Among 9 crystals of space group P31m, a crystal with a transverse speed of sound of 2.00 km/s, within 0.08 km/s, was sought. Candidates were calculated one after another using PET-OMat-S in UPET 0.3.1. Each candidate is listed below with its mean atomic mass, which was known before the search.

| candidate | mean atomic mass (u) |
|---|---|
| Cd6Te3SeS2 | 100 |
| Cd12Te2SeS9 | 82 |
| AlGa2In3Sb6 | 103 |
| MgCd3Co2O6 | 48 |
| Zn3Hg3TeSe3S2 | 102 |
| B6AsP2N3 | 20 |
| Ga6Sb3As2P | 80 |
| ScAl2In3N6 | 44 |
| ZnHg8Te6S3 | 141 |

In earlier results for crystals of space group P31m, a lower transverse speed of sound was mostly found where the mean atomic mass was higher. This trend guided the search.

ZnHg8Te6S3 was calculated first and gave 1.40 km/s. The result was below the target, so the next candidate had a lower mean atomic mass. This was AlGa2In3Sb6 (103 u), which gave 2.03 km/s. With a result within the tolerance around the target of 2.00 km/s, this crystal was taken as the match after two runs.